Finding a crystal with a wanted density among crystals of space group Cm that contain arsenic

This search goes through 11 crystals of space group Cm that contain arsenic to find one with a density of 4.3 g/cm³, within 0.1 g/cm³. The density is calculated with PBEsol in VASP, one candidate at a time. We already know the mean atomic mass of all candidates. It is listed below.

```
candidate      mean atomic mass (u)
VMoGe3As                       73.3
Mg6BiAs3                       58.0
AlB4As2N3                      26.2
AlGa3In2As3P3                  65.3
Al3Ga3InAs7                    66.4
AlB2AsN2                       25.3
Al4In2As3N3                    50.4
Cd2GeSnAsP3                    73.0
Al3GaIn2As6                    69.2
In4Sb3As                      112.4
Ga2Sb2As3P                     79.8
```

For crystals of space group Cm that contain arsenic, earlier results show a common pattern: when the mean atomic mass is higher, the density is mostly higher as well. Let's use that to pick candidates.

The first candidate is Cd2GeSnAsP3, and its density comes out as 5.0 g/cm³.

Because the result is too high, we choose Mg6BiAs3, whose mean atomic mass of 58.0 u is lower. Its result is 4.2 g/cm³.

Here we have found the crystal we wanted, after two runs.